**Search among crystals of space group R3m for a target band gap**

Which of 12 crystals of space group R3m has a band gap of 1.2 eV, within 0.1 eV? Candidates are calculated one after another with GLLB-SC in GPAW 26.7.0. The crystal structures were relaxed with r2SCAN before these calculations. The mean atomic mass, already known for each candidate, is listed below.

```
candidate   mean atomic mass (u)
Al2SbP                      51.7
MgCdS2                      50.2
CsGeCl3                     62.4
MgHgS2                      72.3
AgCNO                       37.5
Zn3CdTe3Se                  96.3
Zn2TeSe                     84.3
MgZnS2                      38.5
Cd2TeSe                    107.8
NbCu3Se3S                   69.1
ZrSiC2                      35.8
AlInSbP                     73.6
```

In choosing among the candidates, use is made of the observation that, for crystals of space group R3m, a higher mean atomic mass mostly goes with a smaller band gap.

1. The first candidate is MgZnS2, with a band gap of 4.2 eV.
2. Since the value is too high, Zn2TeSe is calculated next for its higher mean atomic mass of 84.3 u. The result is 1.1 eV.

With two runs made in total, this crystal is identified as the one sought.